**Search over strain along [1-100] under uniaxial stress for a chosen transverse strain of ZrSe2 (CdI2 type)**

Goal: find the strain along [1-100] under uniaxial stress that brings the transverse strain of ZrSe2 (CdI2 type) to −0.107 %, give or take 0.020 %. Method: MACE-MPA-0+D3(BJ), code: MACE 0.3.16. Runs are possible only at -2, -1, +1 and +2 %.

A first calculation at +2 % yields −0.193 %. Our last value was too low, and since a crystal that is stretched in one direction usually shrinks across it, we know where to look next. The run at +1 % gives −0.097 %. This is close enough to the target of −0.107 %, and the search stops after two runs. The setting that would give exactly −0.107 % lies, by interpolation, near +1.10 %.